Calculations with r2SCAN in the unnamed plane-wave code were made, one candidate at a time, to find which of 14 crystals of space group Pmmm that contain selenium reached a lattice parameter a of 4.3586 Å, within 0.0200 Å. The search made use of the mean atomic mass, known for every candidate, as listed in the following table.

<table>
<tr><th>candidate</th><th>mean atomic mass (u)</th></tr>
<tr><td>AlInSe2</td><td>75</td></tr>
<tr><td>Mg2Pb2Te3Se</td><td>116</td></tr>
<tr><td>Ge4Se3S</td><td>70</td></tr>
<tr><td>Ca3GeSe4</td><td>64</td></tr>
<tr><td>Zr3HfSe8</td><td>90</td></tr>
<tr><td>Ca3SnSe4</td><td>69</td></tr>
<tr><td>Mg2Cd2Te3Se</td><td>92</td></tr>
<tr><td>Sn4Se3S</td><td>93</td></tr>
<tr><td>Sn2Pb2Te3Se</td><td>139</td></tr>
<tr><td>Zn2Pb2Te3Se</td><td>126</td></tr>
<tr><td>Na3InSe2</td><td>57</td></tr>
<tr><td>Cd2Ge2Te3Se</td><td>104</td></tr>
<tr><td>Cd2Hg2Te3Se</td><td>136</td></tr>
<tr><td>Ge2Pb2Te3Se</td><td>128</td></tr>
</table>

Among crystals of space group Pmmm that contain selenium, earlier results had shown that a higher mean atomic mass was mostly accompanied by a larger lattice parameter a. I used this to choose the next candidate. The first candidate was Na3InSe2, whose lattice parameter a came out as 4.1296 Å. Since the result was too low, the next candidate was chosen with a higher mean atomic mass. This was AlInSe2 (75 u), which gave 3.6563 Å. The result for AlInSe2 moved away from the target, against the rule of thumb, which showed that the mean atomic mass was not all that mattered. The search was continued. As the result lay below the target, Sn2Pb2Te3Se was taken next for its higher mean atomic mass of 139 u, and it gave 4.4950 Å. The last two results, joined by a straight line, pointed to a mean atomic mass of about 129 u. The nearest remaining candidate, Ge2Pb2Te3Se with 128 u, gave 4.3665 Å. This was the crystal that had been sought, and the search ended there.